Here is the question. At which biaxial strain in the (11-20) plane does the mean nearest-neighbour distance of BaCd2P2 (P-3m1) reach 2.761 Å, within 0.002 Å? We answer it with PET-OMAD-S calculations in UPET. There are runs at -3, -1.5, 0, +1.5 and +3 %. Those are the only settings we can use.

Start with 0 %. The value comes out at 2.755 Å. The value came out too low. What we know is that stretching a crystal usually moves its atoms apart. So +1.5 % is the sensible next step. It gives 2.761 Å. That result falls inside the tolerance. The search ends here, with two runs in total.